We look for the biaxial strain in the (0001) plane at which Li2ZrWO6 (R3) has an effective hole mass of 1.757 mₑ, within 0.030 mₑ, using PBE calculations in VASP. Calculations are available only at the following settings: -4.5, -3, -1.5 and 0 %.

We start at 0 % and obtain 2.241 mₑ. Starting at an extreme setting gave a value above the target. The remaining candidates therefore all lie on one side, and −1.5 % is tried next. The result is 2.093 mₑ. Drawing a straight line through the last two results puts the target near −4.9 %. At the nearest setting, −4.5 %, the result is 1.737 mₑ. This lies within the tolerance of the target, so the search ends after three runs.